# Which strain along [001] under uniaxial stress yields the wanted density in Sc3HfN4 (Pm-3m)

Which strain along [001] under uniaxial stress gives Sc3HfN4 (Pm-3m) a density of 6.615 g/cm³? A deviation of up to 0.009 g/cm³ is accepted. The density is calculated with PBE in the unnamed code. Runs are possible only at -1.5, 0, +1.5 and +3 %.

The first setting tried is 0 %. It yields 6.676 g/cm³. Current value: too high. Because stretching a crystal usually lowers its density, we move to +1.5 %. Result: 6.616 g/cm³. With 6.616 g/cm³, the run at +1.5 % meets the target of 6.615 g/cm³. In total, two runs were needed.